# Solution: choosing the biaxial strain in the (10-10) plane that gives ScGa2InO6 (P-3m1) its wanted minimum direct gap

The task is to find the biaxial strain in the (10-10) plane at which ScGa2InO6 (P-3m1) has a minimum direct gap of 4.145 eV, within 0.010 eV. The runs use HSE06 in VASP. All structures come from an earlier relaxation with PBEsol, a different method. Only the following settings are available: -3, -2, -1 and 0 %.

To begin, 0 % is tried, giving 3.973 eV. Result of the first run: too low, at an extreme setting. That leaves the settings on one side only. Next: -1 %, which gives 4.062 eV. Next comes -2 %, the available setting nearest to -1.9 %, where a straight line through the last two runs reaches the target. It gives 4.142 eV. The search therefore ends here, after three runs, with a result close enough to 4.145 eV.